The question is at which biaxial strain in the (001) plane the strain normal to the plane of La3Ni2B2N3 (I4/mmm) equals −1.02 %, to within 0.20 %. It is answered by PBEsol calculations carried out in VASP 6.6.1. Runs are available only at the following settings: -2.4, -1.2, +1.2 and +2.4 %.

At −2.4 %, the calculated value is 2.57 %. The current result is too high. It is known that a crystal that is stretched in a plane usually gets thinner across it. Accordingly, +1.2 % is chosen next. Result: −0.96 %. The tolerance is met. No further runs are made.